Screening films with (110) faces for a specified density of states near the Fermi level

Calculations with r2SCAN+SOC in the unnamed plane-wave code were used to find, among 9 films with (110) faces, one whose density of states near the Fermi level is 1.07 states/eV per atom, within 0.02 states/eV per atom. One candidate was calculated at a time. The mean nearest-neighbour distance of each candidate is known from earlier calculations and is listed below.

```
candidate     crystal structure    film  mean nearest-neighbour distance (Å)
La2BiTe(110)           I4_1/amd   9.2 Å                               3.2106
ZrHfC2(110)              P4/mmm   9.4 Å                               2.2801
Ta3WMo2(110)             P4/mmm   9.0 Å                               2.7287
Ra(110)                     bcc  17.9 Å                               4.5099
TaAlCu2(110)             P4/mmm  10.1 Å                               2.5432
VRu(110)              CsCl type   8.4 Å                               2.5108
TaVC2(110)               P4/mmm   4.3 Å                               2.0573
TaMoN(110)               P4/nmm   4.3 Å                               2.1555
TiRu2Si(110)            Heusler  10.5 Å                               2.5360
```

The candidates were chosen with the help of earlier results for films with (110) faces, in which a larger mean nearest-neighbour distance mostly goes together with a higher density of states near the Fermi level.

1. A value of 0.12 states/eV per atom was obtained for ZrHfC2(110), the first candidate.
2. To bring the result up, La2BiTe(110) was taken next, as its mean nearest-neighbour distance of 3.2106 Å is larger. It gave 0.60 states/eV per atom.
3. Too low, so the search moved to a larger mean nearest-neighbour distance, choosing Ra(110) at 4.5099 Å. It gave 1.08 states/eV per atom.

This lies within the tolerance, and the search was stopped after three runs, with this crystal as the result.